Which of 9 crystals of space group I4/mmm has a c-axis lattice thermal conductivity at 300 K of 13 W/(m K), within 1 W/(m K)? To answer this, the c-axis lattice thermal conductivity at 300 K is computed with PET-OMat-S, using UPET 0.3.1, for one candidate at a time. The mean atomic mass of each candidate is already known and is listed in the table below.

| candidate | mean atomic mass (u) |
|---|---|
| Li6SeS2 | 20.53 |
| K6SeS2 | 41.96 |
| Sc2InN3 | 41.13 |
| Al2GaN3 | 27.62 |
| Li2CN2 | 10.78 |
| Na6SeS2 | 31.23 |
| MgZn2O3 | 33.84 |
| Ba2SnO4 | 65.34 |
| Ca2ZnN2 | 34.71 |

For crystals of space group I4/mmm, earlier results show a general trend: where the mean atomic mass is higher, the c-axis lattice thermal conductivity at 300 K is mostly lower. This trend guides the choice.

The calculation for Sc2InN3, the first candidate, gives 9 W/(m K). Since the result is below the target, a crystal with a lower mean atomic mass is chosen next. This is Na6SeS2, whose mean atomic mass is 31.23 u, and its result is 2 W/(m K). The value for Na6SeS2 runs against the expected trend and lies further from the target. Other factors besides the mean atomic mass play a part, and the search continues. Because the last result is too low, the search moves to a crystal with a lower mean atomic mass, namely Li2CN2 (10.78 u). The result is 13 W/(m K). That result is within the tolerance, so this is the crystal that was sought.